For Te (P3_221), the biaxial strain in the (0001) plane is sought that brings the volume per atom to 33.18 Å³, within 0.07 Å³, using rev-vdW-DF2 calculations in VASP 6.6.1. No setting other than -1.6, -0.8, 0, +0.8 and +1.6 % can be run.

A first calculation at +1.6 % returns 34.13 Å³. The value so far is too high. Since stretching a crystal usually gives it more volume, the next run uses +0.8 %, which gives 33.80 Å³. A straight line through the two latest results meets the target near −0.70 %, so the next run uses −0.8 % and gives 33.14 Å³. The result lies close enough to 33.18 Å³, within the tolerance, and the search is complete.